### Steering the Young's modulus of LuS (rock salt) with the share of S replaced by Se

The goal is to find the share of S replaced by Se at which the Young's modulus of LuS (rock salt) comes to 98.12 GPa, give or take 3.00 GPa. The tool for this is PET-MAD-S 1.6, run in UPET. Runs were possible at a fixed set of values, namely 0, 25, 50, 75 and 100 %.

We start at 0 %. The result is 138.01 GPa. Starting at one end of the range gave a value above the target. The search can now only go in one direction. It continues with 25 %. The result there is 128.34 GPa. The last step went the right way, but not far enough. The next run goes further, to 50 %, and gives 112.44 GPa. A linear estimate from the last two runs puts the target near 73 %. We run at 75 %, the nearest setting. The result is 98.73 GPa. That counts as a match for 98.12 GPa. The search stops after four runs.